### Minimum direct gap of Bi2Te2Se (R-3m) as a function of strain along [1-100] under uniaxial stress

For Bi2Te2Se (R-3m), the minimum direct gap depends on the strain along [1-100] under uniaxial stress. Using DD-r2SCANH in VASP, we search for the strain along [1-100] under uniaxial stress that gives 0.644 eV, within 0.008 eV. All structures had been relaxed with HSE06+D3 before these calculations were made. Consider only -1.5, -0.75, 0, +0.75 and +1.5 %, since runs at any other setting are not possible here.

A first calculation at 0 % gives 0.658 eV.

Too high. To learn which way to move, a second run follows at +0.75 %, giving 0.619 eV. The settings 0 % and +0.75 % are neighbours, and the target 0.644 eV lies between their results, but neither result is within the tolerance. The closer of the two is 0 %, with 0.658 eV. Linear interpolation between the two results reaches the target at about +0.27 %.